Which of the crystals that contain phosphorus has the wanted minimum direct gap

This search goes through 8 crystals that contain phosphorus to find one with a minimum direct gap of 1.74 eV within 0.08 eV. Candidates are calculated one by one using HSE06@PBE in GPAW. The geometries come from an earlier relaxation with PBE. The table below lists the mean atomic mass of each candidate, which is already known.

| candidate | structure | mean atomic mass (u) |
|---|---|---|
| PBrF4 | P4/nmm | 31.14 |
| SrPbPI | Pmm2 | 113.17 |
| AlGa4P5 | Imm2 | 46.07 |
| ZnSiP2 | I-42d | 38.85 |
| Al3Ga3As2P4 | Pmm2 | 46.99 |
| LiCdPO4 | I-4 | 30.62 |
| Al2GaAsP2 | P3m1 | 43.43 |
| KZnP | P6_3/mmc | 45.15 |

The choice is guided by what earlier results show for crystals that contain phosphorus: where the mean atomic mass is higher, the minimum direct gap is mostly smaller. We start with LiCdPO4, which gives 5.46 eV. The value is above the target, so we go to a higher mean atomic mass. SrPbPI, with 113.17 u, gives 1.68 eV. This is the crystal we were looking for, so the search stops here.